The question was which of 15 crystals that contain nitrogen comes to a band gap of 3.85 eV, within 0.20 eV. I calculated the band gap one candidate at a time with LDA in GPAW. Each candidate's mean nearest-neighbour distance was already available from earlier calculations, and the table below lists them.

| candidate | mean nearest-neighbour distance (Å) |
|---|---|
| Ti4ZnSnN2 (P-6m2) | 2.2450 |
| Mn6NiIrN2 (P4/mmm) | 1.9735 |
| BN (zinc blende) | 1.5497 |
| NbMoN2 (P6_3/mmc) | 2.1435 |
| Ga4PN3 (Imm2) | 1.9896 |
| NbMoN2 (P-6m2) | 2.1552 |
| GaBAsN (P-6m2) | 1.8956 |
| Ca2ZnN2 (I4/mmm) | 2.0162 |
| Cu3N (ReO3 type) | 1.8668 |
| LuN (rock salt) | 2.3298 |
| YAlIn2N4 (P2/m) | 2.1865 |
| Si2GeN4 (Pm) | 1.7485 |
| YGaN2 (I-42d) | 2.0438 |
| RbInCuN2 (P-4m2) | 2.2895 |
| YAl2InN4 (I-4) | 1.9657 |

For crystals that contain nitrogen, earlier results show the mean nearest-neighbour distance and band gap mostly move in opposite directions: where the mean nearest-neighbour distance is larger, the band gap is mostly smaller. That guided the choice.

1. For NbMoN2 (P6_3/mmc), the first one I calculated, the result was 0.00 eV.
2. The value fell short, so I went on to Si2GeN4, whose mean nearest-neighbour distance of 1.7485 Å is smaller. It came out at 3.78 eV.

This is therefore the crystal the search was meant to find, reached after two runs.